Finding the biaxial strain in the (001) plane that gives KSc3VP4 (P-43m) a chosen strain normal to the plane

The question is which biaxial strain in the (001) plane brings the strain normal to the plane of KSc3VP4 (P-43m) to −3.11 %, within 0.30 %. Calculations with LDA in VASP answer it. The set of possible settings is limited to -2.4, -1.2, +1.2 and +2.4 %.

The first run, at −1.2 %, gives 1.48 %. So far the result is too high. Since a crystal that is stretched in a plane usually gets thinner across it, the next setting is +2.4 %. It gave −3.21 %. The value falls inside the tolerance. The search took two runs in all. An interpolation between the runs places an exact −3.11 % at about +2.32 %.